Which of 12 films that contain iron has a net spin moment per atom of 1.881 μB, within 0.060 μB? We calculate the net spin moment per atom one candidate at a time with PBEsol in VASP 6.6.1. From earlier calculations, the density of states near the Fermi level of each candidate is already known:

\begin{tabular}{lrrr}
\hline
candidate & crystal structure & film & DOS within 0.2 eV of the Fermi level (states/eV per atom) \\
\hline
Mn3Fe3Sn2(0001) & – & 8 Å, Fe at the surface & 0.958 \\
Al5Fe2Ni7(110) & – & 14 Å, Fe at the surface & 0.670 \\
Na2CdFeAs2(001) & P-4m2 & 21.6 Å & 0.730 \\
Fe3NiSi2(010) & Amm2 & 5.8 Å & 0.719 \\
FeW3(110) & Fm-3m & 6.5 Å & 0.990 \\
FeNi2Pt(110) & Pmmm & 4.2 Å & 1.066 \\
Fe7Ni2(111) & – & 7 Å, Ni at the surface & 1.131 \\
FeCu(110) & P4/mmm & 5.2 Å & 1.092 \\
FeBi2(101) & I4/mcm & 10.9 Å & 0.961 \\
FeCo2Cu(001) & – & 8 Å, Cu at the surface & 0.797 \\
Fe3Sn(0001) & P6\_3/mmc & 8.5 Å & 0.753 \\
Fe3Te4S2(010) & – & 9 Å, S at the surface & 0.684 \\
\hline
\end{tabular}

The choice is guided by earlier results for films that contain iron, where a higher density of states near the Fermi level mostly went along with a larger net spin moment per atom.

We start with Al5Fe2Ni7(110). Its net spin moment per atom comes out as 0.510 μB.

That's too low, so next is a crystal with a higher density of states near the Fermi level: FeCu(110), at 1.092 states/eV per atom. It gives 1.427 μB.

Because the result is too low, Fe7Ni2(111) is calculated next. Its density of states near the Fermi level of 1.131 states/eV per atom is higher, and it yields 2.157 μB.

The search ends here without a match. Going by the results so far and the rule that guided the search, the crystal we want should have a density of states near the Fermi level between 1.092 states/eV per atom and 1.131 states/eV per atom, but none of the untried candidates falls in that range. The closest result came from Fe7Ni2(111), at 2.157 μB.